At which biaxial strain in the (001) plane does the strain normal to the plane of MgCdGe2P4 (I-4) reach -3.0 %, within 0.3 %? I answer this question with calculations using PET-OMat-S in UPET. Calculations are available only at the following settings: -2.4, -1.2, +1.2 and +2.4 %.

At -1.2 %, the starting point, the result is 1.4 %. The search has so far produced a value that is too high. As a crystal that is stretched in a plane usually gets thinner across it, the setting to try next is +1.2 %. Its result is -1.4 %.

Drawing a straight line through the two most recent points, I expect the target at about +2.6 %. The nearest setting I can use is +2.4 %, giving -3.0 %. With this result inside the tolerance, no further runs are needed. The search took three runs.